Target lattice parameter c of S (R-3): search over pressure

Sought: the pressure at which S (R-3) has a lattice parameter c of 4.550 Å, within 0.040 Å. Calculated with HSE06+D3 in VASP. Calculations can be run at 0, 2, 4 and 8 GPa only.

A first run at 4 GPa yields 3.886 Å. So far the result is too low, and because pressure usually shortens the lattice parameters, the search moves to 2 GPa: 4.087 Å. The change was in the right direction but insufficient, so 0 GPa is next: 4.538 Å. With 4.538 Å, the run at 0 GPa meets the target after three runs.